**Searching crystals that contain gadolinium for a given band gap**

Target: a band gap of 4.557 eV, give or take 0.200 eV. Candidates: 10 crystals that contain gadolinium. Method: HSE06 in the unnamed code, one crystal per run. Before these calculations, the structures had been relaxed with PBEsol. Each candidate with its mean atomic mass, which we already have:

| candidate | mean atomic mass (u) |
|---|---|
| LiGdSe2 (R-3m) | 80.5 |
| GdNiSb (half-Heusler) | 112.6 |
| Gd2CuO4 (I4/mmm) | 63.1 |
| Gd2BiN (P4/nmm) | 134.4 |
| Gd2O3 (P-3m1) | 72.5 |
| Gd2Ti2O7 (Fd-3m) | 47.5 |
| Gd4BiSbS4 (P4/mmm) | 108.8 |
| Gd2I2NCl (P-4m2) | 103.0 |
| GdY3Sc4O12 (Pm) | 39.8 |
| GdLu4Y3O12 (Pm) | 65.8 |

Among crystals that contain gadolinium, a higher mean atomic mass has mostly gone with a smaller band gap in earlier results, so the search uses that.

First candidate: Gd2BiN. Its band gap comes out at 0.000 eV. The value falls short. A lower mean atomic mass should help, so LiGdSe2, at 80.5 u. It gives 1.798 eV. Too low, so we go to a lower mean atomic mass: Gd2Ti2O7 (47.5 u), which gives 4.448 eV. Gd2Ti2O7 gives 4.448 eV, which meets the target of 4.557 eV. That took three runs.